The task is to find a pressure for GeO2 (rutile). At that pressure, the band gap should be 1.711 eV, within 0.030 eV. Calculations with PBEsol in Quantum ESPRESSO answer this. The settings at which a calculation may be performed are restricted to 0, 3, 6, 9 and 12 GPa.

At 6 GPa, the first run yields 1.875 eV. The value is above the target. The direction is not yet known. A second run at 0 GPa gives 1.574 eV. The last two runs give a straight line. That line hits the target at roughly 2.7 GPa. So the next run is at 3 GPa. It yields 1.726 eV. The target is 1.711 eV, and this is within the tolerance. We stop here.